The question is at which biaxial strain in the (100) plane the maximum zone-centre phonon frequency without LO shift of SiGeO4 (Cmmm) reaches 827.90 cm⁻¹, to within 2.00 cm⁻¹. Calculations with VASP 6.6.1 at the PBE level are used to answer it. Calculations are, however, available only at -1, -0.5, 0, +0.5 and +1 %, so the answer must be drawn from these settings alone.

The calculation at 0 % returns 845.63 cm⁻¹. This is too high, and a single run does not show in which direction to proceed, so a second run is made at +1 %. It gives 827.13 cm⁻¹. This falls within the tolerance, and the search concludes after two runs.